# LiAlO2 (P3m1): finding the share of Al replaced by Ga that gives the wanted lattice parameter c

At what share of Al replaced by Ga does the lattice parameter c of LiAlO2 (P3m1) come to 5.09 Å within 0.01 Å? I determined this with PBEsol calculations in GPAW 26.7.0. The available runs cover 0, 33.3, 66.7 and 100 % and nothing in between.

The first run, at 0 %, gives 5.03 Å. My first run used a setting at one end of the available range, and the value came out too low. That left only the settings on one side. I ran 33.3 % next, and it gave 5.09 Å. That is close enough, so no further runs were needed.